### A search for formation energy among crystals that contain niobium

Which of 14 crystals that contain niobium has a formation energy of -1.32 eV/atom, within 0.07 eV/atom? The formation energy is calculated with r2SCAN in VASP, one candidate at a time. For every candidate, earlier calculations provide the volume per atom, listed below.

| candidate | structure | volume per atom (Å³) |
|---|---|---|
| NbPtIrMo5 | Pmm2 | 15.74 |
| HfNb2V2N5 | R3m | 10.08 |
| Nb2Co3Mo | R-3m | 13.55 |
| Ti2NbN3 | Pmmm | 9.96 |
| NbReW | Cmmm | 16.12 |
| TaNb3As2P2 | Pmm2 | 16.70 |
| NbRu | R-3m | 15.85 |
| NbCu3S4 | P-43m | 20.61 |
| ZrNbSi4 | C2/m | 15.80 |
| Ta2NbN3 | P-6m2 | 10.83 |
| Zr2HfNb2N5 | R3m | 11.40 |
| NbAl6Mo | Cmmm | 15.27 |
| TaNbW4 | Cmmm | 16.52 |
| HfNbN2 | Cm | 11.15 |

Among crystals that contain niobium, a larger volume per atom has mostly gone with a higher formation energy in earlier results. That is used here to pick candidates.

First up is NbCu3S4, which gives -0.73 eV/atom.

The result is above the target. Moving to a smaller volume per atom, we try TaNb3As2P2 (16.70 Å³), which gives -0.90 eV/atom.

Too high, so the next pick has a smaller volume per atom. That is NbAl6Mo, at 15.27 Å³, and it comes out at -0.40 eV/atom.

Against the rule of thumb, NbAl6Mo took the result further from the target. Clearly volume per atom is not the whole story, and we continue. The next candidate, Ta2NbN3, has a smaller volume per atom of 10.83 Å³, since the last result was too high. It gives -1.36 eV/atom.

That matches -1.32 eV/atom closely enough, so this crystal is the one.